Selection from crystals that contain sodium by Debye temperature

Calculations with PET-OMat-S in UPET were made, one candidate at a time, to find which of 8 crystals that contain sodium had a Debye temperature of 127.86 K within 10.00 K.

The candidates, with their mean nearest-neighbour distance from earlier calculations, were as follows.

| candidate | mean nearest-neighbour distance (Å) |
|---|---|
| Na9Pb4 (Cmcm) | 3.259 |
| Na2CoSnO4 (C2/m) | 2.187 |
| NaAlHg2S4 (I-42m) | 2.413 |
| Na3Li2Cl5 (C2/m) | 2.680 |
| Na2HfCoO4 (C2/m) | 2.181 |
| Na8SeS3 (Pm-3m) | 2.866 |
| Na4Zn3HgAs4 (I-42m) | 2.770 |
| NaTiBrN (R3m) | 2.400 |

Earlier results for crystals that contain sodium showed that those with a larger mean nearest-neighbour distance mostly had a lower Debye temperature. This guided the choice of candidates.

First, Na4Zn3HgAs4 was calculated: 216.10 K.

Being too high, the result pointed to a larger mean nearest-neighbour distance. Na8SeS3 (2.866 Å) was calculated next and gave 300.97 K.

Against the rule of thumb, Na8SeS3 took the result further from the target. The mean nearest-neighbour distance was clearly not the only factor, and the search continued. Being too high, the result pointed to a larger mean nearest-neighbour distance. Na9Pb4 (3.259 Å) was calculated next and gave 134.30 K.

That result was within the tolerance, and the search among the crystals ended with this one.